# Searching crystals of space group P-3m1 for a target maximum zone-centre phonon frequency without LO shift

We look for a crystal with a maximum zone-centre phonon frequency without LO shift of 758 cm⁻¹, give or take 7 cm⁻¹, among 9 crystals of space group P-3m1. Each candidate is calculated in turn with r2SCAN+rVV10 in VASP 6.6.1.

For each candidate, the mean nearest-neighbour distance from earlier calculations is listed here.

```
candidate,mean nearest-neighbour distance (Å)
HfSnS4,2.5538
TiSnS4,2.4977
Pb2Bi2Se5,2.9631
BSbN2,1.8296
HfSeS,2.6017
GaInTeSe,2.6250
Ge2Sb2Te5,2.9756
SnSeS,2.6272
GaInS2,2.4301
```

In crystals of space group P-3m1, as earlier results show, the maximum zone-centre phonon frequency without LO shift mostly decreases as the mean nearest-neighbour distance becomes larger. This served as our guide in the search.

1. We start with GaInTeSe, which gives 257 cm⁻¹.
2. Too low, so we move to a smaller mean nearest-neighbour distance. The candidate BSbN2 has 1.8296 Å and gives 759 cm⁻¹.

This is within the tolerance of the target value, so this crystal is the one we wanted and no further candidates need to be checked.